Finding the biaxial strain in the (001) plane that gives SnSiO4 (Cmmm) the wanted volume per atom

At what biaxial strain in the (001) plane does SnSiO4 (Cmmm) reach a volume per atom of 9.953 Å³, within 0.020 Å³? To find out, I run calculations with LDA in SIESTA. The calculations can be set up at 0, +0.8, +1.6 and +2.4 %, and at no other settings.

I start at 0 %, which gives 9.860 Å³.

So far the result is too low. It is known that stretching a crystal usually gives it more volume. That points to +1.6 % as the next setting, and it gives 10.073 Å³.

The straight line through the two latest points crosses the target at roughly +0.70 %. At +0.8 %, the nearest setting, the value is 9.965 Å³.

This lies within the tolerance of the target, so the search ends here.

For reference, here are all of these runs in the order they were carried out.

| strain (%) | volume per atom (Å³) |
|---|---|
| 0 | 9.860 |
| 1.6 | 10.073 |
| 0.8 | 9.965 |